Adjusting pressure to reach a target volume per atom in TiPtGe (half-Heusler)

At which pressure does TiPtGe (half-Heusler) have a volume per atom of 16.2 Å³, to within 0.1 Å³? Calculations with PET-OMAD-S in UPET 0.3.1 are used to answer this. For now, the runs are limited to the settings 0, 3, 6 and 12 GPa.

The first run, at 0 GPa, gives 17.3 Å³.

The value so far is too high. Because pressure lowers the volume per atom, the next run uses 3 GPa, which gives 16.9 Å³.

Next, 6 GPa is chosen as the setting nearest to 8.2 GPa, where a straight line through the last two runs meets the target. It gives 16.7 Å³.

From the last two runs, a straight line puts the target at about 13.5 GPa. Closest to that is 12 GPa, with a result of 16.2 Å³.

Here the result falls within the tolerance around the target 16.2 Å³, and the search ends.